In this section I try to find which of 9 crystals of space group P-4 has a mean nearest-neighbour distance of 2.33 Å to within 0.02 Å, calculating the mean nearest-neighbour distance of one candidate after another with r2SCAN in VASP.

Each candidate is listed below together with its mean atomic mass, which was known in advance.

| candidate | mean atomic mass (u) |
|---|---|
| ZrSnSe2S2 | 72 |
| Ta3Si5C8 | 49 |
| GaCuSeS | 61 |
| AlCuSeS | 50 |
| TlCuSeS | 95 |
| InCuSeS | 72 |
| Si3GeO8 | 24 |
| CuBSeS | 46 |
| Sr4MgCdSi4O14 | 34 |

The choice of candidates was guided by earlier results for crystals of space group P-4, which show that those with a higher mean atomic mass mostly have a larger mean nearest-neighbour distance as well.

1. The first calculation was done for Si3GeO8, and the result is 1.63 Å.
2. The result is too low, which points to a higher mean atomic mass. The next candidate is therefore ZrSnSe2S2, with a mean atomic mass of 72 u, and it gives 2.47 Å.
3. The last two results give a straight line that reaches the target at a mean atomic mass of roughly 64 u, and GaCuSeS, whose mean atomic mass of 61 u is nearest among those left, gives 2.33 Å.

Since this result lies within the tolerance, this crystal is the one being looked for, and the search was complete after three runs.